**Tuning the density of states near the Fermi level of Ta3Nb4VN8 (Cm) by share of N replaced by C**

At which share of N replaced by C does the density of states near the Fermi level of Ta3Nb4VN8 (Cm) come to 0.130 states/eV per atom, within 0.030 states/eV per atom? Calculations with PBE in CP2K answer this. The crystal structures were relaxed with r2SCAN before these calculations. Runs are available only at the following settings: 0, 25, 62.5, 75 and 100 %.

The first calculation is done at 62.5 % and comes out at 0.581 states/eV per atom. Too high so far. To find out which way to move, a second run is done at 100 %, with a result of 0.731 states/eV per atom. The last step went the wrong way, so the next run is at 0 %, on the other side. It gives 0.126 states/eV per atom. This is close enough to 0.130 states/eV per atom, so no further runs are needed. An interpolation between the runs puts the point of exactly 0.130 states/eV per atom at about 0.5 %.